Which of 12 crystals that contain titanium has a Debye temperature of 450 K, within 20 K? I calculated the Debye temperature with PET-MAD-S 1.6 in UPET, one candidate at a time. I started from earlier calculations, which provide the mean nearest-neighbour distance of every candidate, as listed below.

```json
[
  {"candidate": "Zr4TiC5", "structure": "C2/m", "mean nearest-neighbour distance (Å)": 2.292},
  {"candidate": "TiNbCN", "structure": "C2/m", "mean nearest-neighbour distance (Å)": 2.164},
  {"candidate": "TiMo3CN3", "structure": "P3m1", "mean nearest-neighbour distance (Å)": 2.155},
  {"candidate": "TiAlRhRu", "structure": "P4mm", "mean nearest-neighbour distance (Å)": 2.609},
  {"candidate": "HfTi3Si2Ge2", "structure": "Pm", "mean nearest-neighbour distance (Å)": 2.543},
  {"candidate": "HfTiC2", "structure": "P4/mmm", "mean nearest-neighbour distance (Å)": 2.250},
  {"candidate": "Hf5TiSi4", "structure": "P4/m", "mean nearest-neighbour distance (Å)": 2.590},
  {"candidate": "TiSi2C3", "structure": "P6_3mc", "mean nearest-neighbour distance (Å)": 1.905},
  {"candidate": "ZrHf2TiN4", "structure": "Cm", "mean nearest-neighbour distance (Å)": 2.215},
  {"candidate": "Ti3WSi4", "structure": "Pmm2", "mean nearest-neighbour distance (Å)": 2.621},
  {"candidate": "SrTiO3", "structure": "cubic perovskite", "mean nearest-neighbour distance (Å)": 2.115},
  {"candidate": "TiMoN2", "structure": "Imm2", "mean nearest-neighbour distance (Å)": 2.154}
]
```

Among crystals that contain titanium, earlier results suggest that a larger mean nearest-neighbour distance mostly goes with a lower Debye temperature. That gave me a way to choose.

I started with TiSi2C3, which gives 876 K.

The value is too high, so the next candidate has a larger mean nearest-neighbour distance: HfTi3Si2Ge2, at 2.543 Å, giving 453 K.

With this, the search is over: this crystal is the one I was after.